Which biaxial strain in the (0001) plane gives the wanted density for Ga3InO6 (R3)

For Ga3InO6 (R3), I need the biaxial strain in the (0001) plane that brings the density to 6.490 g/cm³, within 0.020 g/cm³. The runs use PET-OMat-S in UPET. I can only run the calculation at -1.2, 0, +1.2 and +2.4 %.

I begin with 0 % and get 6.436 g/cm³.

The value so far is too low. Since stretching a crystal usually lowers its density, I moved to -1.2 %, which gave 6.534 g/cm³.

Neither -1.2 % nor 0 % is within the tolerance, although the target falls between their results. Closest: -1.2 %, giving 6.534 g/cm³. Linear interpolation puts 6.490 g/cm³ at about -0.7 %.